In this example we want to find the biaxial strain in the (0001) plane at which the density of ZrHfN2 (P-6m2) comes to 11.086 g/cm³, within 0.030 g/cm³. We answer this with calculations using PBEsol in VASP. Only -3.6, -2.4, -1.2 and 0 % are available as settings for the runs, and any answer must be chosen from among them.

To get started, we calculate at 0 % and obtain 10.686 g/cm³.

With a value that is too low, we can use what physics tells us to pick the next setting. In this case stretching a crystal usually lowers its density, which points toward -1.2 %, and that setting gives 10.880 g/cm³.

The last two runs define a straight line that crosses the target at around -2.5 %. At -2.4 %, the closest setting to that, the result is 11.069 g/cm³.

That result is close enough to the target, 11.086 g/cm³, and the search ends after three runs.